Finding a target density of states near the Fermi level among crystals that contain vanadium

PBEsol+SOC calculations in VASP are used to find, among 16 crystals that contain vanadium, one with a density of states near the Fermi level of 1.1 states/eV per atom. A result within 0.1 states/eV per atom counts as a match. Candidates are calculated one by one. Structures were relaxed beforehand with r2SCAN. Known values of mean atomic mass for the candidates:

| candidate | structure | mean atomic mass (u) |
|---|---|---|
| V3Co | Pm-3n | 52.9 |
| V3Cu | Pm-3n | 54.1 |
| VRh3 | Cu3Au type | 89.9 |
| Ca2VO4 | I4/mmm | 27.9 |
| KBaV2O6 | Fm-3m | 37.4 |
| VPb2O4 | I4/mmm | 75.6 |
| VRu3 | Cu3Au type | 88.5 |
| VPt8 | I4/mmm | 179.1 |
| VPt | CsCl type | 123.0 |
| VCdO3 | I4/mcm | 42.3 |
| VSi2 | P6_422 | 35.7 |
| V2O3 | R-3c | 30.0 |
| HfNbV2N4 | P4/mmm | 53.7 |
| VGe2 | P6_222 | 65.4 |
| VAu3 | Cu3Au type | 160.5 |
| ZrTi2VN2 | Amm2 | 44.3 |

For crystals that contain vanadium, the mean atomic mass and the density of states near the Fermi level mostly rise together. Earlier results show this. The choice of the next candidate follows it.

HfNbV2N4 is calculated first. It gives 0.7 states/eV per atom. Too low. VRh3 is chosen next for its higher mean atomic mass of 89.9 u. The result is 0.6 states/eV per atom. The run for VRh3 went the wrong way. The mean atomic mass evidently does not settle the outcome by itself. Since the value is too low, we pick a candidate with a higher mean atomic mass. That is VAu3, at 160.5 u, which yields 0.9 states/eV per atom. The value falls short. Moving to a higher mean atomic mass, the next candidate is VPt8 (179.1 u). It gives 1.1 states/eV per atom. This crystal is the match. The search took four runs.